### Crystals of four elements screened by Debye temperature

Goal: a Debye temperature of 207 K, with a tolerance of 10 K. Candidates: 16 crystals of four elements. Method: WC in SIESTA 5.4.2, one crystal per run.

Below, the volume per atom of each candidate, taken from earlier calculations.

| candidate | volume per atom (Å³) |
|---|---|
| CaCdPF (P4/nmm) | 17.794 |
| Cd2PbSe2S (P-3m1) | 23.650 |
| ZnCu2SiS4 (I-4) | 17.696 |
| Sr2ZrPbO6 (P4/mmm) | 14.768 |
| Mg2ZnCdSe4 (P-42m) | 26.301 |
| Ga3CuP2Se2 (P-4m2) | 21.334 |
| ScInCu2O4 (P-3m1) | 13.219 |
| GaInHgTe4 (I-4) | 32.823 |
| Li2LuYF8 (I-4) | 11.780 |
| Ti2SnPbO6 (I4mm) | 12.716 |
| TaNbP2O10 (P4mm) | 11.892 |
| BaTi2SnO6 (Amm2) | 12.838 |
| Ga3CuP2Te2 (P-4m2) | 23.838 |
| Li2HgSiSe4 (I-42m) | 23.558 |
| Cu2HgSiSe4 (I-42m) | 22.271 |
| MgHgSn2As4 (I-4) | 28.483 |

For crystals of four elements, a larger volume per atom has mostly come with a lower Debye temperature in earlier results, and the choice uses this.

The first candidate is Mg2ZnCdSe4. Its Debye temperature comes out as 219 K.

Above target, so MgHgSn2As4 is chosen for its larger volume per atom of 28.483 Å³. It yields 210 K.

This is the crystal that was looked for.